Calculations with PBEsol in GPAW are used to find, among 14 crystals of space group P3m1, one with a volume per atom of 12.159 Å³ within 0.800 Å³. Each calculation treats a single candidate.

The mean atomic mass of each candidate is already known and is listed in the following table.

| candidate | mean atomic mass (u) |
|---|---|
| In3SbP2 | 88.03 |
| Si3GeSn2 | 65.72 |
| Al2InSb3 | 89.01 |
| GePb5 | 184.77 |
| Al4BiAs3 | 67.71 |
| HfNbW4C6 | 89.90 |
| Co5Ru2Si2Ge2 | 63.48 |
| Ti2Nb3CrN6 | 42.54 |
| AuBiSe2 | 140.97 |
| Ti4WCN4 | 44.33 |
| TiTeO | 63.82 |
| Co2AgRh | 82.16 |
| Zn5PbTe6 | 108.31 |
| Cu2IF | 68.25 |

Among crystals of space group P3m1, a higher mean atomic mass has mostly gone with a larger volume per atom in earlier results, and the choice is made accordingly.

1. Starting with TiTeO, one obtains 18.508 Å³.
2. This is too high, so a crystal with a lower mean atomic mass is taken next: Ti2Nb3CrN6, with a mean atomic mass of 42.54 u. It gives 9.744 Å³.
3. A straight line through the two latest results reaches the target at a mean atomic mass near 48.40 u. With 44.33 u, Ti4WCN4 is the nearest remaining candidate and gives 9.829 Å³.
4. Too low a result calls for a higher mean atomic mass. The candidate Co5Ru2Si2Ge2, at 63.48 u, gives 12.406 Å³.

This crystal is therefore the one sought, and the search ends.